**Candidates from crystals that contain nitrogen with a prescribed density**

This section describes a search among 11 crystals that contain nitrogen for a density of 5.1 g/cm³ (tolerance 0.3 g/cm³). Candidates were calculated sequentially with r2SCAN in the unnamed plane-wave code. Known values of mean atomic mass for the candidates are collected in the table below.

| candidate | mean atomic mass (u) |
|---|---|
| VMoN2 (P6_3/mmc) | 44 |
| Y3Sc4N7 (R-3m) | 39 |
| Al3Sb2N (P3m1) | 56 |
| Ti3C2N (I4/mmm) | 30 |
| Hf2NbMoN4 (I-4m2) | 75 |
| Zr3N (P6_322) | 72 |
| TiNbN2 (Pmm2) | 42 |
| YScGa6N8 (C2/m) | 42 |
| Ta3Nb2N5 (Amm2) | 80 |
| Ta7NbN8 (P-6m2) | 92 |
| CrWN2 (P-3m1) | 66 |

The choice of the next candidate draws on earlier results for crystals that contain nitrogen, in which a higher mean atomic mass was mostly accompanied by a higher density.

Starting with TiNbN2, the calculated density is 6.8 g/cm³. The value lies above the target. The next candidate, Ti3C2N, has a lower mean atomic mass of 30 u and yields 5.1 g/cm³. Its value matches the target of 5.1 g/cm³ within the tolerance, so this is the crystal being looked for.